## Finding the biaxial strain in the (0001) plane that gives ReMoSn2S8 (P3m1) the right mean nearest-neighbour distance

The question is which biaxial strain in the (0001) plane gives ReMoSn2S8 (P3m1) a mean nearest-neighbour distance of 2.477 Å, within a tolerance of 0.001 Å. Each step is a calculation with PBE+D3(BJ), carried out in VASP 6.6.1. Runs are available at -3, -2, -1 and 0 % and at no other settings.

Starting at 0 %, the calculation returns 2.497 Å.
So far the result is too high. Physics offers a guide here: stretching a crystal usually moves its atoms apart. Following that hint, the next run uses -2 % and yields 2.477 Å.
That falls inside the tolerance, which brings the search to a close.